Screening crystals that contain indium for a target maximum zone-centre phonon frequency without LO shift

Among 8 crystals that contain indium, we search for one with a maximum zone-centre phonon frequency without LO shift of 665 cm⁻¹, within 20 cm⁻¹. Candidates are calculated one at a time with PBE in the unnamed plane-wave code. The table lists the mean nearest-neighbour distance of the candidates, taken from earlier calculations.

| candidate | mean nearest-neighbour distance (Å) |
|---|---|
| GaInN2 (P-4m2) | 2.0389 |
| Sc5In2N7 (C2/m) | 2.2376 |
| InCu3O2 (Pmma) | 1.9552 |
| Zn2InCuSe4 (I-42m) | 2.4760 |
| AlInO3 (R-3c) | 1.9634 |
| AlIn6N7 (C2/m) | 2.2295 |
| In4As2PN (Cm) | 2.4100 |
| InAuSb2 (P-4m2) | 2.7433 |

For crystals that contain indium, earlier results show that a larger mean nearest-neighbour distance mostly goes with a lower maximum zone-centre phonon frequency without LO shift, and the choice of candidates follows this. The search begins with Zn2InCuSe4, at 207 cm⁻¹. This is too low, so a crystal with a smaller mean nearest-neighbour distance is next: AlInO3, at 1.9634 Å. It gives 678 cm⁻¹. The result is within tolerance, and the search ends with this crystal after two runs.